**In-plane stress of NbAs (I4_1md) as a function of biaxial strain in the (100) plane**

The question is at which biaxial strain in the (100) plane the in-plane stress of NbAs (I4_1md) reaches −5.8 GPa, within 0.6 GPa. We answer it with SOGGA11 calculations in VASP 6.6.1. Only the settings -2.4, -1.2, +1.2 and +2.4 % can be used here, so any value in between has to be judged from these runs.

Starting at −1.2 %, we obtain −3.0 GPa.

The current value is too high, and more stretching needs more tensile stress. This points to −2.4 % as the next setting. The run gives −5.9 GPa.

This falls inside the tolerance, so no further runs are needed. In total the search took two runs.

For reference, interpolating between the runs puts exactly −5.8 GPa at about −2.36 %.